Searching crystals of space group Pnma for a chosen net spin moment per atom

Our task is to find a crystal. It should have a net spin moment per atom of 2.40 μB, within 0.09 μB. The candidates are 11 crystals of space group Pnma, and we calculate them one by one with PBE+U in VASP 6.6.1. Before we start, let us look at what is known. Earlier calculations provide the volume per atom of each candidate. The table lists them.

| candidate | volume per atom (Å³) |
|---|---|
| LiEuIr | 20.56 |
| ZnCoGeO4 | 11.50 |
| CoBiO3 | 12.07 |
| EuSc2PdSi3 | 19.27 |
| Mn2TlO4 | 13.64 |
| CrHgO2 | 14.45 |
| TlNiO3 | 11.29 |
| GdCo2Ge | 16.23 |
| NiSeO3 | 11.37 |
| EuMgTl | 30.28 |
| VNiAgO4 | 12.19 |

For crystals of space group Pnma, a larger volume per atom mostly goes with a larger net spin moment per atom. Earlier results show this. It helps us pick the next candidate.

1. The first candidate is EuSc2PdSi3. Its net spin moment per atom comes out as 1.02 μB.
2. The result is below what we want. We turn to EuMgTl, which has a larger volume per atom of 30.28 Å³. Its calculation gives 2.43 μB.

Here we have found the crystal we were looking for. No more candidates need checking.